This section searches 16 crystals of space group I-4m2 for a crystal with a minimum optical phonon frequency of 31.49 cm⁻¹, allowing a deviation of 4.00 cm⁻¹. Calculations with SevenNet-0 in SevenNet are carried out for one candidate after another.

From earlier calculations, the bulk modulus is known for every candidate. The values are shown below.

\begin{tabular}{lr}
\hline
candidate & bulk modulus (GPa) \\
\hline
Mg2Zn3O5 & 122.0 \\
ScAl2N3 & 185.7 \\
Cd3Se2S & 47.1 \\
HfNiIrSi2 & 202.9 \\
In5Sb3P2 & 40.3 \\
Mg2Cu3O5 & 105.2 \\
ZrCoNiSi2 & 170.6 \\
Cd5TeSe2S2 & 43.5 \\
Zn3Se2S & 62.4 \\
HfTiSiGeO8 & 207.4 \\
HfTiCN & 267.1 \\
Hg3Se2S & 43.5 \\
InAgAu2 & 101.6 \\
Cd5S4O & 58.0 \\
LaTaSi2O8 & 182.2 \\
BaMnIrAs2 & 54.7 \\
\hline
\end{tabular}

Earlier results for crystals of space group I-4m2 show that those with a higher bulk modulus mostly have a higher minimum optical phonon frequency. This guides the choice of candidates.

1. Starting with ScAl2N3, the search obtains a minimum optical phonon frequency of 208.00 cm⁻¹.
2. This is too high, so the next candidate should have a lower bulk modulus: In5Sb3P2, with 40.3 GPa. It gives 30.08 cm⁻¹.

This is close enough to the target of 31.49 cm⁻¹, and the search among the crystals ends here.